Searching among crystals that contain lanthanum for a given maximum zone-centre phonon frequency without LO shift

Worked exercise: from a list of 13 crystals that contain lanthanum, identify one with a maximum zone-centre phonon frequency without LO shift of 294.52 cm⁻¹, give or take 30.00 cm⁻¹. The calculations use SevenNet-l3i5 in SevenNet and are done one by one. The following table lists the volume per atom of the candidates, as found in earlier calculations.

| candidate | structure | volume per atom (Å³) |
|---|---|---|
| LaNbSi2O8 | I-4m2 | 12.14 |
| LaLuAl2O6 | P-3m1 | 12.51 |
| La2SnPbO6 | R-3 | 16.60 |
| LaAl2FeO6 | P4/mmm | 10.34 |
| LaTi2BiO6 | P4/mmm | 12.40 |
| LaSb3O9 | C222_1 | 18.45 |
| LaAuPb | P6_3mc | 27.80 |
| LaYAl2O6 | R32 | 10.82 |
| LaYTa2O8 | P2 | 13.40 |
| La3ScO | Pm-3m | 26.43 |
| La6ZnAlC2 | P4/mmm | 28.28 |
| LaLu2YO6 | Pm | 14.06 |
| LaZn3Si2 | P6/mmm | 18.47 |

Among crystals that contain lanthanum, a larger volume per atom has mostly gone with a lower maximum zone-centre phonon frequency without LO shift in earlier results, and this guides which candidate to try.

We begin with La2SnPbO6, and its maximum zone-centre phonon frequency without LO shift is found to be 564.81 cm⁻¹. The result is above the target. The next candidate should have a larger volume per atom, and LaZn3Si2, at 18.47 Å³, gives 314.59 cm⁻¹. That matches the target of 294.52 cm⁻¹, so this crystal is the one sought.